## Looking among crystals of space group Pbcn for one with a given lattice parameter c

Which of these 8 crystals of space group Pbcn has a lattice parameter c of 5.249 Å, give or take 0.010 Å? One candidate at a time, PBE calculations in SIESTA 5.4.2 answer that.

Already known for every crystal is the mean atomic mass, given in the table below.

\begin{tabular}{lr}
\hline
candidate & mean atomic mass (u) \\
\hline
SnO2 & 50.24 \\
Mo2C & 67.97 \\
NbVO4 & 34.64 \\
NbO2 & 41.63 \\
HfO2 & 70.16 \\
ZrO2 & 41.07 \\
W2C & 126.56 \\
TiO2 & 26.62 \\
\hline
\end{tabular}

Going by earlier results for crystals of space group Pbcn, those with a higher mean atomic mass mostly have a larger lattice parameter c. This guides which one to try. Starting with NbVO4, the result is 4.886 Å. That is too low, so a crystal with a higher mean atomic mass comes next: HfO2, whose mean atomic mass is 70.16 u. It gives 5.250 Å. With that, the search is over, since this crystal meets the target within tolerance.